Using GPAW with PBE, the effective hole mass is calculated for one of 10 crystals that contain germanium after another, until one comes within 0.1 mₑ of 1.8 mₑ.

The table below lists the band gap of each candidate, taken from earlier calculations.

| candidate | structure | band gap (eV) |
|---|---|---|
| Cs2GePbI6 | P4/mmm | 0.83 |
| Ti3Pt3SiGe2 | C222_1 | 0.87 |
| Ge3TeSeS | P3m1 | 0.44 |
| HfSi2GeO8 | Cm | 3.05 |
| CdGeP2 | I-42d | 0.62 |
| Mg3ZnGe4O12 | C2 | 2.31 |
| Li4SiGeS6 | Cm | 2.28 |
| Si3Ge | Pm | 0.51 |
| NaInGeF6 | F-43m | 4.00 |
| SiGe2SnO8 | P2/m | 1.43 |

As a guide, earlier results show that crystals that contain germanium with a larger band gap mostly have a larger effective hole mass. First up is HfSi2GeO8, with a result of 4.1 mₑ. Since the result is above the target, a crystal with a smaller band gap comes next. Cs2GePbI6, at 0.83 eV, gives 0.1 mₑ. From a straight line through the last two points, the target corresponds to a band gap of roughly 1.77 eV. Among the remaining crystals, SiGe2SnO8 with 1.43 eV comes closest. It gives 1.5 mₑ. That is below the target. Next comes Li4SiGeS6, with a larger band gap of 2.28 eV, and it gives 1.8 mₑ. That matches 1.8 mₑ within the tolerance, so this crystal is the one sought, found after four runs.